Question: which of 11 crystals of three elements has a band gap of 2.292 eV, within 0.200 eV? We calculate the band gap with WC in ABINIT, one candidate at a time. The crystal structures were relaxed beforehand with PBEsol, a different method from the one used here. Known beforehand, the mean atomic mass of the candidates:

| candidate | structure | mean atomic mass (u) |
|---|---|---|
| Li8PbO6 | R-3 | 23.91 |
| Ga3P2N | P3m1 | 47.52 |
| In3P2N | P3m1 | 70.07 |
| Al3P2N | P3m1 | 26.15 |
| AlHO2 | Pmn2_1 | 15.00 |
| ZnCdSe2 | P-4m2 | 83.93 |
| TaVSe5 | I4mm | 89.54 |
| LaYO3 | P3m1 | 55.16 |
| ZnSiO3 | R32 | 28.29 |
| Nb2CN | P3m1 | 52.96 |
| GaHO2 | Pmn2_1 | 25.68 |

The choice is guided by earlier results for crystals of three elements, in which a higher mean atomic mass mostly meant a smaller band gap.

First candidate: TaVSe5. Its band gap comes out at 0.000 eV. The value falls short. A lower mean atomic mass should help, so LaYO3, at 55.16 u. It gives 3.997 eV. On a straight line through the last two points, the target needs a mean atomic mass of roughly 69.83 u. Nearest among those left: In3P2N, at 70.07 u. It gives 0.000 eV. After three runs, the search ends without a match. The rule behind the search, together with the results, puts the mean atomic mass of the wanted crystal between 55.16 u and 70.07 u, and no candidate we have not yet tried lies in that interval. The nearest result was for LaYO3, with 3.997 eV.